The question is at what biaxial strain in the (110) plane the band gap of GaAl3N4 (P-4m2) equals 4.46 eV, give or take 0.01 eV. Each run is an HSE06@PBE calculation in GPAW. The crystal structures were relaxed beforehand with r2SCAN. Only a fixed set of settings can be run here: -3.6, -2.4, -1.2 and 0 %.

We start at 0 % and get 4.52 eV. Too high on the first run, at the edge of the range. Only one direction is left to search. With -2.4 %, the result is 4.40 eV. Drawing a straight line through the last two results gives roughly -1.2 %. The nearest setting we can use is -1.2 %, and it gives 4.46 eV. This meets the target, and we stop.